Biaxial strain in the (0001) plane needed for a chosen in-plane stress in Sc4In3N7 (R-3m)

We looked for the biaxial strain in the (0001) plane at which the in-plane stress of Sc4In3N7 (R-3m) comes to 8.02 GPa, allowing a tolerance of 0.80 GPa. Each run used PBE in Quantum ESPRESSO. Calculations are available only at the following settings: -2, -1, +1 and +2 %.

The first run, at −2 %, gives −9.15 GPa. The value so far is too low. Since more stretching needs more tensile stress, the next setting to try is +1 %, which gives 4.09 GPa.

A straight-line estimate through the last two runs lands at about +1.9 %. Since +2 % is the nearest available setting, that was run next, giving 7.84 GPa. That is close enough to the target of 8.02 GPa, and the search ends.

For reference, here are the runs from this entry in the order in which they were done.

```
strain (%)  in-plane stress (GPa)
−2                          −9.15
1                            4.09
2                            7.84
```